The strain along [11-20] under uniaxial stress at which TaReW2S8 (P-6m2) attains a volume per atom of 18.385 Å³, within 0.010 Å³, is sought through calculations with r2SCAN+D3(BJ) in the unnamed code. The computed data cover only the settings -1, 0, +1 and +2 %.

Initially, at +2 %, the value is 18.477 Å³.

The value so far is too high. Since stretching a crystal usually gives it more volume, the next run uses +1 %, which gives 18.383 Å³.

This is within the tolerance of the target, and the search ends.